We search 8 crystals that contain boron for one with a transverse speed of sound of 2.6 km/s within 0.1 km/s, calculating the transverse speed of sound with MACE-MPA-0 in MACE for one candidate at a time.

For each candidate, the mean nearest-neighbour distance is known from earlier calculations and appears in the table below.

| candidate | mean nearest-neighbour distance (Å) |
|---|---|
| InB4Sb5 (R3m) | 2.36 |
| VCrB4 (Immm) | 1.90 |
| LiAgB2Se4 (I-4) | 2.23 |
| Ga2InBSb4 (P3m1) | 2.56 |
| B2PN (P3m1) | 1.70 |
| Fe2BSb (P2_1) | 2.17 |
| Ni5Pd3B4 (Cm) | 2.07 |
| TaB2 (P6/mmm) | 2.01 |

We rely on earlier results for crystals that contain boron, in which a larger mean nearest-neighbour distance mostly accompanies a lower transverse speed of sound, to select among the candidates.

A first calculation for Fe2BSb gives 2.1 km/s. To bring the value up, we select Ni5Pd3B4, whose mean nearest-neighbour distance of 2.07 Å is smaller, and obtain 2.7 km/s. This crystal is the one sought, and the search ends.